The aim was a density of 8.37 g/cm³ for HfNi2Si2 (I4/mmm), with a tolerance of 0.02 g/cm³, reached by varying the biaxial strain in the (001) plane. All runs were done in VASP at the PBE level. Runs were available for -2.4, -1.2, 0, +1.2 and +2.4 %, and only for these.

The search began at +1.2 %, which gave 8.47 g/cm³. The value so far was too high. Because stretching a crystal usually lowers its density, the next run used +2.4 %, which gave 8.38 g/cm³. The result lay within the tolerance of the target, so no further runs were made.